Setting the density of BN (zinc blende) by adjusting the strain along [110] under uniaxial stress

At what strain along [110] under uniaxial stress does BN (zinc blende) reach a density of 3.592 g/cm³, to within 0.004 g/cm³? Calculations with PBEsol in VASP answer this. The set of possible runs is fixed: -3, -2, -1 and 0 %.

The first run, at 0 %, gives 3.510 g/cm³. As stretching a crystal usually lowers its density, and the result so far is too low, -2 % is tried next. It yields 3.566 g/cm³.

On a straight line through the two most recent points, the target would be met at about -2.9 %. The closest available setting, -3 %, gives 3.595 g/cm³. That is within the tolerance, and the search is complete.